## Searching films with (11-20) faces for a target electron affinity

This section searches 14 films with (11-20) faces for an electron affinity of 0.7 eV, with a tolerance of 0.1 eV. Each candidate is calculated in turn with HSE06@PBE using GPAW. The crystal structures used in these calculations had previously been relaxed with PBEsol.

The table below lists the band gap of every candidate, taken from earlier calculations.

| candidate | crystal structure | film | band gap (eV) |
|---|---|---|---|
| LiYS2(11-20) | R-3m | 7.7 Å | 3.3 |
| LiAlS2(11-20) | P3m1 | 9.4 Å | 3.4 |
| CaHfO2F2(11-20) | R3m | 3.7 Å | 5.8 |
| MgCdTe2(11-20) | P3m1 | 11.4 Å | 2.7 |
| Al2O3(11-20) | R3m | 9.1 Å | 5.1 |
| MgZnO2(11-20) | – | 8 Å, Zn at the surface | 3.7 |
| Ca2SbBr(11-20) | P-6m2 | 5.3 Å | 2.1 |
| InTlS2(11-20) | R-3m | 5.8 Å | 1.6 |
| YHSe(11-20) | P-6m2 | 3.8 Å | 2.0 |
| Na2Li2TeSe(11-20) | R3m | 11.8 Å | 3.0 |
| Ba2CaF6(11-20) | P-3m1 | 8.5 Å | 7.5 |
| MgZn3O4(11-20) | P3m1 | 6.5 Å | 3.6 |
| La2O3(11-20) | P-3m1 | 7.8 Å | 4.1 |
| MgZn2Te3(11-20) | P3m1 | 6.5 Å | 2.5 |

Within films with (11-20) faces, earlier results link a larger band gap to a smaller value of electron affinity in most cases. The candidates are chosen accordingly.

The first candidate is MgZn2Te3(11-20), with an electron affinity of 3.4 eV.

The result lies above the target. The search therefore moves to CaHfO2F2(11-20), whose band gap is larger at 5.8 eV, and obtains 1.3 eV.

Because the result is too high, Ba2CaF6(11-20) is calculated next. Its band gap of 7.5 eV is larger, and it yields 0.7 eV.

This crystal fulfils the condition, which concludes the search.